For Cd2AsCl (R-3m), we seek the pressure at which the volume per atom equals 22.7 Å³ within 0.1 Å³, using PET-OMat-S calculations in UPET. For reference, the available settings are 0, 2, 4 and 6 GPa, and no others.

Starting at 0 GPa, the calculation gives 24.7 Å³.

The current value is too high. From physics, pressure lowers the volume per atom, so the search steps to 4 GPa. This gives 22.7 Å³.

With this, the target of 22.7 Å³ is reached within the tolerance, and no further runs are needed.